For Zr2Co2SbP (R3m), the question is which pressure yields a lattice parameter a of 4.1523 Å within 0.0020 Å. Calculations with PBE, carried out in GPAW, provide the answer. It should be kept in mind that the calculations were restricted to 0, 1.5, 3 and 4.5 GPa.

A first calculation at 0 GPa gives a value of 4.1675 Å. The current value is too high, and the physics offers a clear guide here: pressure usually shortens the lattice parameters. Following this, the search turns to 3 GPa, where the value is 4.1404 Å. A straight line through the last two runs reaches the target at about 1.7 GPa. The nearest available setting is 1.5 GPa, which gives 4.1536 Å. This meets the target of 4.1523 Å within the tolerance, which concludes the search after three runs.